The aim of this series of runs is to find the share of Ga replaced by In at which the refractive index of Ga2TeS2 (I4_1md) reaches 2.30, within 0.01. Each run is an r2SCAN calculation in the unnamed plane-wave code. The settings available for runs are 0, 25, 50, 75 and 100 %, and each run uses exactly one of them.

The first run, at 25 %, gives 2.39. Being too high, this first value calls for a second run to find the direction. At 75 % the result is 2.34.

Moving in the same direction as before, since the previous step fell short, the next run at 100 % yields 2.30. This is within the tolerance of the target, so the search ended here after three runs.